The biaxial strain in the (001) plane is varied until the calculated in-plane stress of InCuAu (Cmcm) comes within 0.200 GPa of 2.174 GPa. All runs use PET-MAD-S 1.6 in UPET. Calculations can be carried out only at the following settings: -2, -1, +1 and +2 %.

At -2 %, the first run yields -2.477 GPa.
At this stage the result was too low. It is known that more stretching needs more tensile stress. Accordingly, the search moved to +1 %, where the calculated value was 1.123 GPa.
A straight line through the last two runs reaches the target at about +1.9 %. The nearest available setting, +2 %, gives 2.120 GPa.
As this is within the tolerance of the target value, no further runs were made. The search required three runs.